Which of the crystals that contain europium has the maximum zone-centre phonon frequency without LO shift we want

Which of 9 crystals that contain europium has a maximum zone-centre phonon frequency without LO shift of 367.26 cm⁻¹, within 20.00 cm⁻¹? To find out, we run PET-OMat-S calculations in UPET, one candidate per run. From earlier calculations we already know the mean nearest-neighbour distance of each candidate:

| candidate | structure | mean nearest-neighbour distance (Å) |
|---|---|---|
| EuAl2In2 | Imm2 | 2.86 |
| BaEuSn2O6 | P4/mmm | 2.24 |
| EuPbTe2 | R-3m | 3.29 |
| EuCu | CsCl type | 3.15 |
| KEuHfMoO6 | F-43m | 2.18 |
| Ba2EuSi6 | P-3m1 | 2.69 |
| EuCdTeS | R3m | 2.92 |
| BaEuAl8 | Cmmm | 2.81 |
| EuAl4 | I4/mmm | 2.75 |

Here is what guides the choice: among crystals that contain europium, a larger mean nearest-neighbour distance mostly goes with a lower maximum zone-centre phonon frequency without LO shift, going by earlier results. First up is EuCu, at 113.74 cm⁻¹. Below the target. Next is EuAl4, whose mean nearest-neighbour distance is smaller at 2.75 Å, giving 379.51 cm⁻¹. That matches 367.26 cm⁻¹, so the search ends here after two runs.